Among 10 crystals that contain tungsten, one with a volume per atom of 12.698 Å³, to within 0.300 Å³, is sought. Each candidate is calculated in turn with PBEsol in GPAW.

The table lists the known mean atomic mass of every candidate.

```
candidate  structure  mean atomic mass (u)
WSn2          P6_222                140.42
CoNiPtW         Pmmm                124.14
Ta2ReW3         Cmm2                183.27
TiCu2W          P4mm                 89.70
Ta4WC5          C2/m                 96.77
VWN2            Amm2                 65.70
CuPtW2          Pmm2                156.58
Mg2WB6        P6/mmm                 33.03
RuWO5           Amm2                 52.13
Re7W3           P3m1                185.50
```

The choice among crystals that contain tungsten is guided by earlier results. Within crystals that contain tungsten, a higher mean atomic mass mostly comes with a larger volume per atom.

For Ta4WC5, the first candidate, the volume per atom comes out as 10.814 Å³.

The result falls short of the target. CoNiPtW, whose mean atomic mass is higher at 124.14 u, follows and gives 12.687 Å³.

This is the crystal that was looked for, and the search ends.